**Finding a crystal with a chosen quasiparticle mass enhancement among crystals with the Heusler structure**

Which of 10 crystals with the Heusler structure has a quasiparticle mass enhancement of 1.01, within 0.02? To answer this, the quasiparticle mass enhancement is calculated for one candidate at a time with PBEsol+DMFT in w2dynamics. Before these calculations, the crystal structures were relaxed with r2SCAN. DMFT describes the paramagnet at 600 K. The following table lists the maximum instantaneous d-shell moment of the candidates, drawn from calculations carried out earlier.

| candidate | max. instantaneous moment of a d shell (μB) |
|---|---|
| LiCo2Si | 1.3 |
| TaAlNi2 | 1.0 |
| AgPd2Sn | 0.7 |
| TiTaRu2 | 1.6 |
| Co2ReGe | 1.5 |
| TaAlCo2 | 1.5 |
| AlCuPd2 | 0.7 |
| HfAlNi2 | 1.0 |
| Al2CoNi | 1.3 |
| AlGaNi2 | 0.9 |

Earlier results for crystals with the Heusler structure show that those with a larger maximum instantaneous d-shell moment mostly have a larger quasiparticle mass enhancement. This trend, which holds for crystals with the Heusler structure, guides the choice of candidates.

For TaAlCo2, the first candidate, the quasiparticle mass enhancement comes out at 1.90. The result is above the target, which points to a crystal with a smaller maximum instantaneous d-shell moment. AgPd2Sn, whose maximum instantaneous d-shell moment is 0.7 μB, gives 1.02. The search therefore ends here, after two runs, with this crystal as the answer.